We look for a crystal among 12 crystals that contain tantalum with a Young's modulus of 130 GPa, to within 9 GPa. Each run covers one candidate, with PET-MAD-S 1.6 in UPET. Known formation energy of the candidates, from earlier calculations:

| candidate | structure | formation energy (eV/atom) |
|---|---|---|
| TiTaVWC2 | Pm | −0.585 |
| Ta3Nb3C2N | P3 | −0.794 |
| Ta3NbC2 | P3m1 | −0.696 |
| TaW2N3 | R32 | −0.558 |
| TiTaNb2 | Heusler | 0.023 |
| Ta2Si3Ge | P4mm | −0.291 |
| TaWMoP3 | P3m1 | −0.683 |
| TaNbC | P31m | −0.659 |
| Ta2V3CN4 | I4/mmm | −1.025 |
| TaNb3N5 | Cm | −1.269 |
| TaNb3As2N2 | Cm | −0.825 |
| Ta2Cl | C2/m | −0.217 |

The choice is guided by earlier results for crystals that contain tantalum: there, a higher formation energy mostly means a lower Young's modulus.

The first candidate is TiTaVWC2, with a Young's modulus of 277 GPa. This is too high, so next is a crystal with a higher formation energy: TiTaNb2, with 0.023 eV/atom. It gives 56 GPa. A linear estimate from the last two results places the target near a formation energy of −0.181 eV/atom. The closest remaining candidate is Ta2Cl, at −0.217 eV/atom, which gives 135 GPa. This is the crystal that was looked for, and the search ends.